This section describes a search for the shear strain between [11-20] and [1-100] that brings the band gap of KNbO3 (R3m) to 2.285 eV, with a tolerance of 0.010 eV. All runs use WC in FLEUR. Prior to these calculations, all structures were relaxed with r2SCAN. The available settings are limited to 0, +1.5, +3 and +4.5 %, and no runs are possible at other values.

A first calculation at +3 % yields 2.178 eV. With the value too low and the direction unknown, the next run is placed at 0 %, where 2.312 eV is found. Since the results at 0 % and +3 % bracket the target, a run at +1.5 % is carried out next and yields 2.244 eV. No setting meets the tolerance. The target of 2.285 eV lies between the results for the neighbouring settings 0 % and +1.5 %, but neither result is close enough. The closest is 0 %, with 2.312 eV. A straight line between the two results reaches the target at about +0.6 %.